For CuBS2 (I-42d), we want the biaxial strain in the (001) plane at which its minimum direct gap equals 1.52 eV within 0.01 eV. Runs with PBEsol in GPAW settle this. Only the settings -0.5, 0, +0.5 and +1 % were available for the calculations.

Starting with 0 %, we get 1.62 eV. The value is above the target. With only one run we cannot tell which direction helps, so we try +0.5 % as well, which gives 1.57 eV.

The straight line through the last two points meets the target at roughly +1.00 %. At +1 %, the closest available setting, the result is 1.52 eV. Since the result now agrees with the target within the tolerance, no further runs are needed.